### A crystal with the target mean nearest-neighbour distance among crystals of three elements

The question is which of 12 crystals of three elements reaches a mean nearest-neighbour distance of 2.837 Å within 0.020 Å. Each candidate gets its own LDA calculation in GPAW. The candidates and their mean atomic masses, which are already known:

| candidate | mean atomic mass (u) |
|---|---|
| Na2Cd3Te4 (P-43m) | 99.3 |
| InCuS (Cmme) | 70.1 |
| SnPb2Se3 (P-3m1) | 128.3 |
| YNi2Si2 (I4/mmm) | 52.5 |
| MgNiBi (half-Heusler) | 97.3 |
| NbRuGe (P-6m2) | 88.9 |
| HfMoC (R3m) | 95.5 |
| Ga3As2P (I-4m2) | 65.0 |
| Ga3As2P (P6_3mc) | 65.0 |
| Al2CdTe4 (I-4) | 96.7 |
| Ge3SnTe4 (R3m) | 105.9 |
| BaCu2Se2 (I4/mmm) | 84.5 |

Earlier results for crystals of three elements show that those with a higher mean atomic mass mostly have a larger mean nearest-neighbour distance. I use this to guide the choice.

1. My first calculation is for BaCu2Se2. The result is 2.623 Å.
2. Too low, so I move to a higher mean atomic mass and pick Na2Cd3Te4 (99.3 u). The result is 2.846 Å.

This is the crystal I was looking for.